# Searching crystals of space group P4/mmm for a target density

Here there are 11 crystals of space group P4/mmm, and the goal is the one whose density comes to 2.763 g/cm³, within 0.200 g/cm³. Each candidate is calculated separately with PET-OMAD-S, using UPET 0.3.1.

The table below gives the mean atomic mass, which we already have for each candidate.

```
candidate,mean atomic mass (u)
OsTcO6,47.90
HfTiN2,63.59
TiMoN2,42.96
ScZrRu2,84.58
ScAl2Rh,50.46
Mg2CdPCl3,42.62
ScAl2In,53.44
VWSi4,57.85
CaPbSe2,101.31
Na2BrF,36.22
Mg3Cu2P2S,36.75
```

We lean on earlier results for crystals of space group P4/mmm here, which show that those with a higher mean atomic mass mostly also have a higher density.

1. The first calculation is for ScAl2Rh, and the result is 5.334 g/cm³.
2. The value lies above the target. A crystal with a lower mean atomic mass should help, so Mg3Cu2P2S (36.75 u) is next, giving 3.899 g/cm³.
3. The result is too high, so a crystal with a lower mean atomic mass comes next: Na2BrF, with a mean atomic mass of 36.22 u. It gives 2.900 g/cm³.

So this is the crystal we were looking for.